The task is to determine the share of Nb replaced by Ti that brings the lattice parameter c of Nb2CN (R-3m) to 15.337 Å ± 0.006 Å, by calculations with r2SCAN in the unnamed plane-wave code. No setting other than 0, 7.14, 12.5 and 25 % is available for a run.

Run one is made at 7.14 % and gives 15.425 Å. This is too high, and one run does not show which direction to take. A second run at 12.5 % gives 15.410 Å. The last step went the right way but not far enough. The next run, at 25 %, gives 15.339 Å. With the target at 15.337 Å, the result falls within the tolerance. The search therefore stops.